**Finding the biaxial strain in the (10-10) plane that gives Al5GaN6 (P31m) a target density**

Here we search for the biaxial strain in the (10-10) plane that brings the density of Al5GaN6 (P31m) to 3.731 g/cm³ within 0.008 g/cm³, using LDA in VASP 6.6.1. Only -1, 0, +1 and +2 % can be chosen as settings for a run.

The first run, at 0 %, gives 3.837 g/cm³. So far the result is too high. We know that stretching a crystal usually lowers its density, and this tells us which side to move to. The next setting is +1 %, and it gives 3.785 g/cm³. The linear estimate from the two latest results is about +2.0 %. The closest setting to that is +2 %, which gives 3.731 g/cm³. This matches the target of 3.731 g/cm³ within the tolerance, so the search stops after three runs.